Calculations with PET-OMAD-S in UPET are made for one candidate at a time to find which of 13 crystals that contain titanium has a Debye temperature of 583.7 K to within 20.0 K. The mean atomic mass is already known for all candidates and is listed as follows.

| candidate | structure | mean atomic mass (u) |
|---|---|---|
| HfTi3CN3 | R3m | 47 |
| TiMo | CsCl type | 72 |
| HfTiN2 | P4/nmm | 64 |
| TiAl3WSn | Fdd2 | 72 |
| Ti3Mo3C5 | Cm | 45 |
| TiBe | CsCl type | 28 |
| Ti3TaSi2Ge2 | Pmmm | 66 |
| Ti2Nb3CN4 | Immm | 44 |
| HfTiC2 | Cm | 63 |
| TiNbRu6 | P4/mmm | 93 |
| TiW2 | I4/mmm | 139 |
| Ti4TaNbRu6 | Amm2 | 89 |
| Hf3TiC4 | Pm-3m | 79 |

In earlier results for crystals that contain titanium, mean atomic masses and Debye temperatures mostly moved in opposite directions: a higher mean atomic mass, a lower Debye temperature. This trend guides the selection here.

The search begins with TiBe, for which the result is 628.4 K.

Too high. Moving to a higher mean atomic mass, Ti2Nb3CN4 (44 u) is calculated and yields 687.4 K.

The result for Ti2Nb3CN4 moved away from the target, against the rule of thumb. Mean atomic mass is therefore not the only factor. The search continues. Since the result is above target, HfTiC2 is chosen for its higher mean atomic mass of 63 u. It gives 611.1 K.

Above target. The next candidate, Ti3TaSi2Ge2, has a higher mean atomic mass of 66 u and returns 339.3 K.

The value falls short of the target. Next is HfTiN2, which has a lower mean atomic mass (64 u). Result: 580.5 K.

This crystal meets the target, and no further candidates need to be checked.